### Search over biaxial strain in the (001) plane for a target mean nearest-neighbour distance in ZnO (rock salt)

This section follows a search for the biaxial strain in the (001) plane that brings the mean nearest-neighbour distance of ZnO (rock salt) to 2.10 Å, with a tolerance of 0.01 Å, based on PET-OMAD-S runs in UPET. Runs are available at 0, +1.5, +3 and +4.5 % and at no other settings, which means the setting in question can only be one of these.

The first run, at 0 %, gives 2.13 Å. With the first run placed at an extreme setting and its result too high, the remaining choices all lay on one side of it. The search therefore continued with +3 %, and the result there was 2.07 Å. A straight line through the last two runs reaches the target at about +1.5 %, so the nearest available setting, +1.5 %, is taken next and gives 2.10 Å. This satisfies the tolerance, and the search is complete.